### Target electron affinity search across films that contain gallium

We search 14 films that contain gallium for one with an electron affinity of 4.26 eV, give or take 0.04 eV, running PBEsol in GPAW for one candidate at a time. Before these calculations, another method, r2SCAN, relaxes the crystal structures. Earlier calculations give the band gap for each candidate, listed in the table below.

| candidate | crystal structure | film | band gap (eV) |
|---|---|---|---|
| AlGaInP3(010) | Cm | 7.9 Å | 1.385 |
| AlGa2P3(100) | C2 | 17.3 Å | 1.103 |
| Al3Ga2P5(010) | Cm | 3.9 Å | 2.164 |
| Al2GaAsP2(010) | Imm2 | 7.8 Å | 1.190 |
| GaInAs2(11-20) | P3m1 | 8.3 Å | 1.281 |
| Ga3In2As5(010) | Cm | 8.2 Å | 1.076 |
| Al2GaSb3(010) | Imm2 | 13.1 Å | 0.611 |
| Ga4Sb3As(010) | Cm | 4.3 Å | 1.147 |
| GaIn2SbAs2(100) | Imm2 | 8.6 Å | 1.007 |
| GaAlAs2(100) | Pmn2_1 | 6.0 Å | 0.367 |
| Ga3InSb2As2(11-20) | P3m1 | 8.6 Å | 1.090 |
| Ga2In2SbAs3(010) | Cm | 10.6 Å | 0.650 |
| AlGaIn2P4(010) | Cm | 10.1 Å | 1.052 |
| Al2GaSb2As(010) | Imm2 | 6.4 Å | 0.172 |

The choice follows a trend from earlier results: in films that contain gallium, the band gap and electron affinity mostly move in opposite directions, so a larger band gap points to a smaller electron affinity.

The calculation for Al2GaAsP2(010), our first pick, gives 4.19 eV.

Below target, so a smaller band gap is next: AlGa2P3(100) (1.103 eV) gives 4.27 eV.

That settles it. This crystal is the one sought, found after two runs.